Which of 8 crystals that contain yttrium has a volume per atom of 13.3 Å³, within 0.2 Å³? To answer this, we calculate the volume per atom of one candidate after another with PET-OMat-S in UPET 0.3.1. We have at our disposal the mean atomic mass of each candidate, listed in the table below.

| candidate | structure | mean atomic mass (u) |
|---|---|---|
| YGaN2 | P-6m2 | 47 |
| Y2Sc3AlN6 | P3m1 | 35 |
| YNiSb | half-Heusler | 90 |
| YScN2 | C2/m | 40 |
| Y2CuO4 | I4/mmm | 44 |
| YCoIr4 | Cmmm | 153 |
| YSc2AlN4 | I4/mmm | 33 |
| YScMn2O6 | P-3m1 | 34 |

Earlier results for crystals that contain yttrium show that those with a higher mean atomic mass mostly have a larger volume per atom as well. This guides the choice of the next candidate.

For YGaN2, the first candidate, the volume per atom is found to be 14.8 Å³.

Too high a value calls for a lower mean atomic mass. The next candidate is YSc2AlN4, at 33 u, and it yields 11.8 Å³.

Joining the last two results by a straight line, we expect the target at a mean atomic mass of roughly 40 u. Among the candidates left, YScN2 (40 u) is nearest, and its result is 13.2 Å³.

This meets the requirement, and the search is complete after three runs.